**Pressure and the volume per atom of Pd (fcc)**

This section determines the pressure at which the volume per atom of Pd (fcc) reaches 14.312 Å³, within 0.030 Å³, using MEAM calculations in LAMMPS. Runs can be carried out at 0, 2, 4, 6 and 8 GPa, and at no other setting.

The opening run is made at 4 GPa and gives 14.424 Å³. Physical reasoning fixes the next step. The present value is too high, and pressure lowers the volume per atom, so the search continues with 6 GPa, giving 14.296 Å³. With the result inside the tolerance, the search is complete after two runs.